## A worked search: matching a target Fermi velocity among crystals with the zinc-blende structure

The task is to pick, from 8 crystals with the zinc-blende structure, the one whose Fermi velocity is 1.292 ×10⁵ m/s within 0.200 ×10⁵ m/s. We work through the candidates one by one, using PBE+D3(BJ) in CP2K. The table below gives the mean atomic mass of each candidate, which we know beforehand.

| candidate | mean atomic mass (u) |
|---|---|
| AgTe | 118 |
| BiSb | 165 |
| AgS | 70 |
| CaSi | 34 |
| AgSe | 93 |
| NaS | 28 |
| GaS | 51 |
| NaSb | 72 |

A useful pattern from earlier results: among crystals with the zinc-blende structure, a higher mean atomic mass mostly comes with a higher Fermi velocity. We will use this as a guide. We start with AgSe. The calculation gives 5.016 ×10⁵ m/s. The result is above the target. Following the rule of thumb, we move to a lower mean atomic mass and choose NaS (28 u), which gives 1.201 ×10⁵ m/s. We are now close enough to the target of 1.292 ×10⁵ m/s, and this crystal is the one we wanted.